The search determines the biaxial strain in the (0001) plane at which the volume per atom of LuAlO3 (R3m) reaches 11.28 Å³ to within 0.02 Å³, using PET-OMat-S calculations in UPET. Values exist only at -3, -2, -1 and 0 %, with no intermediate settings.

Run one, at 0 %, gives 11.44 Å³.

The result is too high, and because stretching a crystal usually gives it more volume, the correction points toward −2 %. The run there gives 11.21 Å³.

A linear estimate places the target at about −1.4 %. The run at the nearest setting, −1 %, yields 11.33 Å³.

The search finds no suitable setting. Results for −2 % and −1 %, which are neighbours, bracket 11.28 Å³ without either falling within the tolerance. Interpolating linearly between them gives about −1.4 %, while the closest actual setting is −1 %, at 11.33 Å³.